For YGa5Co (P4/mmm), find the biaxial strain in the (001) plane that gives a volume per atom of 18.420 Å³, to within 0.070 Å³. You compute each setting with PBE in VASP. Only the settings 0, +1.5, +3 and +4.5 % are available for runs.

The search begins at 0 %, which gives 17.450 Å³.

So far the result is too low. We know that stretching a crystal usually gives it more volume. This tells us which side to search, and the next run uses +1.5 %, which gives 17.823 Å³.

The last two runs, joined by a straight line, suggest about +3.9 %. The closest available choice is +4.5 %, and it yields 18.571 Å³.

With the target bracketed by +1.5 % and +4.5 %, you choose +3 % between them and obtain 18.197 Å³.

No setting reaches the target of 18.420 Å³. The neighbouring settings +3 % and +4.5 % give results on either side of it, but neither lies within the tolerance. The closer one is +4.5 %, with 18.571 Å³. A straight line between the two results crosses the target at about +3.9 %.

All runs from the steps above appear in the next table, in the order in which they were made.

\begin{tabular}{lr}
\hline
strain (\%) & volume per atom (Å³) \\
\hline
0 & 17.450 \\
1.5 & 17.823 \\
4.5 & 18.571 \\
3 & 18.197 \\
\hline
\end{tabular}